We want to find, among 11 crystals that contain carbon, one whose volume per atom is 10.49 Å³ to within 0.40 Å³. Each candidate is calculated in turn with r2SCAN+rVV10 in the unnamed code. We already know the mean atomic mass of every candidate, as the table below shows.

```
candidate           mean atomic mass (u)
Ti2CN (R-3m)                          30
Si6GeC5 (P3m1)                        25
GeSnCO (P3m1)                         55
Hf2CS2 (I4/mmm)                       87
Si3Ge2SnC6 (P-62m)                    35
Si5GeC6 (P3m1)                        24
TaCrC2 (P4/mmm)                       64
Mo2C (CdI2 type)                      68
GePb4C3 (R3m)                        117
Ti3SiC2 (P6_3/mmc)                    33
AlBSeC (P3m1)                         32
```

Earlier results help here. Among crystals that contain carbon, those whose mean atomic mass is higher mostly have a volume per atom that is larger, and this guides the choice.

Starting with GeSnCO, we obtain 15.24 Å³.

This is too high, so we turn to a crystal with a lower mean atomic mass: Si6GeC5, with 25 u. It gives 12.26 Å³.

Being above the target, this points to a lower mean atomic mass, so we try Si5GeC6 at 24 u. It yields 10.56 Å³.

That settles the search: this crystal is the one that was looked for.